## A scan over the strain along [0001] under uniaxial stress to reach a wanted mean nearest-neighbour distance for SnGeSiC (P3m1)

The question here is at which strain along [0001] under uniaxial stress the mean nearest-neighbour distance of SnGeSiC (P3m1) reaches 2.1022 Å, within 0.0006 Å. We answer it with MACE-MPA-0 calculations in MACE. Runs can be done at 0, +1.2, +2.4 and +3.6 %, but not at any setting in between or beyond.

Our starting point is 0 %, which gives 2.0944 Å. The value we have is too low, and we know that stretching a crystal usually moves its atoms apart. That points us to +1.2 %. This run gives 2.0980 Å.

Drawing a straight line through the last two points puts the target near +2.6 %, so we run at +2.4 %, the closest setting available, and get 2.1020 Å. That falls close enough to 2.1022 Å, and the search is done.